## Which strain along [100] under uniaxial stress gives Si5GeC4 (Imm2) the wanted uniaxial stress

The task was to set the strain along [100] under uniaxial stress so that Si5GeC4 (Imm2) had a uniaxial stress of 2.973 GPa, within 0.500 GPa. Calculations with r2SCAN in VASP answered it. The available settings were -2, -1, +1 and +2 %. No others could be used.

At +2 %, the first run gave 6.230 GPa. We had a value that was too high. The physics was clear: more stretching needs more tensile stress. So -1 % came next. Its result was -2.566 GPa. A linear estimate put the target at about +0.9 %. The next run used +1 %, the nearest setting. Result: 3.084 GPa. That fell within the tolerance. No further run was needed.